Which of 11 crystals of space group P4/nmm has a formation energy of -0.56 eV/atom, to within 0.07 eV/atom? To answer this, candidates are calculated one after another with PBE+U, using VASP 6.6.1. For all candidates the mean atomic mass is available in advance. The values are as follows.

| candidate | mean atomic mass (u) |
|---|---|
| CrCu2SiO5 | 32 |
| NaNi2BiO4 | 52 |
| Mn2AgBiO4 | 61 |
| EuAu3Si | 154 |
| CsKCo2F8 | 37 |
| GdPdRhSi2 | 85 |
| MnCd2GeO5 | 48 |
| Sr2VO3F | 42 |
| LiLuCrO4 | 43 |
| Mg2CrGeO5 | 28 |
| GdInSe2O | 89 |

Among crystals of space group P4/nmm, earlier results indicate that a higher mean atomic mass mostly goes with a higher formation energy. The selection of candidates is guided accordingly.

The first candidate is GdInSe2O, whose formation energy comes out as -2.06 eV/atom. The last result is too low, so a crystal with a higher mean atomic mass was taken next: EuAu3Si, with a mean atomic mass of 154 u. It gave -0.57 eV/atom. As this agrees with the target of -0.56 eV/atom, the crystal in question is the one sought, found after two runs.